**Search over biaxial strain in the (0001) plane for a target band gap of MoS2 (P6_3/mmc)**

Calculations with vdW-DF-C09 in SIESTA 5.4.2 were used to find at which biaxial strain in the (0001) plane the band gap of MoS2 (P6_3/mmc) came to 0.77 eV, within 0.01 eV. Only -4.5, -3, -1.5 and 0 % were available as settings for the runs.

The first run, at -3 %, gave 0.89 eV. Since the result was too high and a single run did not show the direction, -4.5 % was tried next. The value there was 0.97 eV. Since the value had moved away from the target, the next setting was 0 %, in the other direction. It gave 0.78 eV. That value was close enough to 0.77 eV, and the search stopped there, having taken three runs.